**Finding the strain along [0001] under uniaxial stress at which Al2GaAs2P (P3m1) reaches a given minimum direct gap**

Using G0W0@LDA in ABINIT, we search for the strain along [0001] under uniaxial stress at which the minimum direct gap of Al2GaAs2P (P3m1) lies within 0.01 eV of 1.89 eV. Before these calculations, the structures were relaxed with PBEsol, a different method. We are restricted to the settings -1, -0.5, 0, +0.5 and +1 %, and no other runs can be performed.

Our first run is made at 0 %, and it gives 1.96 eV. We are above the target and do not yet know the direction to move in, so we calculate at +0.5 % as well and get 1.93 eV. The straight line through the two latest runs meets the target at about +1.17 %. Taking the nearest available setting, +1 %, we find 1.89 eV. This falls within the tolerance, and with it the search ends after three runs in all.

For reference, every run from this exercise is collected in the following table in the order it was carried out.

| strain (%) | minimum direct gap (eV) |
|---|---|
| 0 | 1.96 |
| 0.5 | 1.93 |
| 1 | 1.89 |